Using PBEsol in GPAW, we search 14 crystals that contain chromium for one with a formation energy of −1.45 eV/atom, allowing a deviation of 0.06 eV/atom. Candidates are calculated one at a time. The mean nearest-neighbour distance of each candidate is known from earlier calculations and is listed below.

| candidate | mean nearest-neighbour distance (Å) |
|---|---|
| Cr2WB3 (Amm2) | 1.988 |
| NbCrS4 (Cmmm) | 2.328 |
| CrMoB4 (P-6m2) | 1.890 |
| CrAlFe2 (Heusler) | 2.431 |
| TaCrAl10 (P312) | 2.715 |
| NbVCr2O8 (Pmmm) | 1.932 |
| ZrCrN2 (P-6m2) | 2.107 |
| CrMoO6 (P4mm) | 1.706 |
| Cr3MoO12 (P4mm) | 1.686 |
| Cr2AgBiO8 (I-4) | 1.792 |
| CrGe2Se3 (Immm) | 2.672 |
| CrPtTe4 (P-3m1) | 2.681 |
| Ti2CrSiC4 (P3m1) | 1.934 |
| VCr2N3 (P-6m2) | 2.011 |

In earlier results for crystals that contain chromium, the mean nearest-neighbour distance and the formation energy mostly rise together, so a larger mean nearest-neighbour distance points to a higher formation energy. This guides the choice.

The search starts with ZrCrN2, which gives −0.92 eV/atom. Too high. The next choice is Cr2AgBiO8, with a smaller mean nearest-neighbour distance of 1.792 Å, and it yields −1.46 eV/atom. That is close enough to −1.45 eV/atom, and the search among the crystals is complete.